# Search over strain along [010] under uniaxial stress for a specified mean nearest-neighbour distance of TiIrO4 (Pmmm)

The aim is to establish, by MACE-MPA-0 calculations in MACE, the strain along [010] under uniaxial stress at which the mean nearest-neighbour distance of TiIrO4 (Pmmm) equals 1.991 Å to within 0.001 Å. Runs are limited to -1, 0, +1 and +2 %, and no intermediate settings are available.

Starting at +2 %, the value obtained is 1.995 Å.

The result stands too high, and stretching a crystal usually moves its atoms apart. On that basis 0 % is chosen next and gives 1.985 Å.

The last two runs, joined by a straight line, point to about +1.2 %. The run at +1 %, the nearest available, gives 1.991 Å.

The value falls within tolerance, which concludes the search after three runs.